Among 9 crystals of space group P-4m2, the one with a band gap of 0.43 eV, within 0.04 eV, is sought. The band gap is calculated with PBEsol+D3(BJ) in VASP for one candidate at a time.

Known values of the mean atomic mass for the candidates are collected in the table below.

```
candidate   mean atomic mass (u)
InCuSe2                       84
In3AuP2Te2                   107
InBP2                         47
ZnBeS2                        35
GaBP2                         36
AlInAs2                       73
AlBP2                         25
Al2AsP                        40
In3AgP2Te2                    96
```

In earlier results for crystals of space group P-4m2, the band gap is mostly smaller when the mean atomic mass is higher. The selection of candidates is based on this. The calculation of GaBP2 is carried out first and gives 0.16 eV. A lower mean atomic mass is sought in the next candidate because the last result lies below the target. This leads to AlBP2, with 25 u, which gives 0.42 eV. This crystal is therefore accepted as the one looked for, and the search is concluded.